AlF3 (ReO3 type): choosing the biaxial strain in the (001) plane to reach a given minimum direct gap

At what biaxial strain in the (001) plane does the minimum direct gap of AlF3 (ReO3 type) come to 8.56 eV, within 0.02 eV? Calculations with PBEsol in GPAW 26.7.0 provide the answer. I could run the calculations only at the following settings: -3, -2, -1 and 0 %.

I began at 0 %, which gave 8.26 eV.

Since the first result, taken at the outermost setting, was too low, only one direction was left to explore. The next run used −2 % and returned 8.47 eV.

According to a linear estimate, the target lies at about −2.9 %. The run at −3 %, as close to this as the settings allow, gave 8.56 eV.

Since this value lies within the tolerance, no further runs were needed, and the search took three runs in total.